Selection from crystals that contain cobalt by density of states near the Fermi level

The search covers 13 crystals that contain cobalt, with the aim of finding a density of states near the Fermi level of 0.875 states/eV per atom (tolerance 0.040 states/eV per atom). Candidates were calculated one after another with PBE in GPAW. Atomic positions and cell parameters were taken from earlier relaxations with PBEsol.

The mean atomic mass of each candidate, known beforehand, is listed below.

```
candidate   structure  mean atomic mass (u)
FeCo3            P2/m                  58.2
FeCo2Ni4Au       Pmm2                  75.7
Co3RuSi3Ge         R3                  54.3
Fe2Co             R32                  56.9
Ta2CoCuSn2       P3m1                 120.3
TaCo4W          F-43m                 100.1
Co2NiSi6        P-3m1                  38.3
FeCoAu           Pmm2                 103.9
Fe2CoNi5       P4/mmm                  58.0
CoAuSi2As2        R3m                  77.0
Fe2CoPd        P4/mmm                  69.3
CrCoBr4          Cmmm                  71.8
Al7Co           P-6m2                  31.0
```

Within crystals that contain cobalt, earlier results link a higher mean atomic mass to a higher density of states near the Fermi level in most cases. The candidates were chosen on this basis. Starting with Co2NiSi6, the density of states near the Fermi level comes out as 0.220 states/eV per atom. Too low. Moving to a higher mean atomic mass, the next candidate is CoAuSi2As2 (77.0 u), which yields 0.589 states/eV per atom. From a straight line through the previous two results, the target corresponds to a mean atomic mass of about 107.0 u. FeCoAu, at 103.9 u, is nearest among those left. Its result is 0.899 states/eV per atom. This crystal meets the criterion, and the search stops here.